### Target lattice parameter a for InP (zinc blende): search over pressure

At which pressure does the lattice parameter a of InP (zinc blende) come to 5.9192 Å, within 0.0040 Å? Calculations with GFN1-xTB in tblite 0.8.0 are used to answer this. Runs can be performed at 0, 1, 2 and 3 GPa, and at no other setting.

At 0 GPa, the first run yields 5.9748 Å. It is known that pressure usually shortens the lattice parameters. As the value was too high, the search moved to 2 GPa, and the result was 5.9203 Å. This meets the target within the tolerance. In total, two runs were needed.